## Setting the mean nearest-neighbour distance of ZrTe (WC type): a search over strain along [0001] under uniaxial stress

Search over strain along [0001] under uniaxial stress for ZrTe (WC type). Goal: mean nearest-neighbour distance 2.9134 Å ± 0.0010 Å. Each run uses r2SCAN+SOC in the unnamed plane-wave code. Runs are available only at -2.4, -1.2, 0, +1.2 and +2.4 %.

Starting at 0 %, the calculation gives 2.9274 Å. Current result: too high. Because stretching a crystal usually moves its atoms apart, the search moves to -1.2 %. Result: 2.9203 Å. The last two runs, joined by a straight line, put the target near -2.4 %. The run at -2.4 %, the closest setting available, gives 2.9134 Å. The result lies within tolerance. Total: three runs.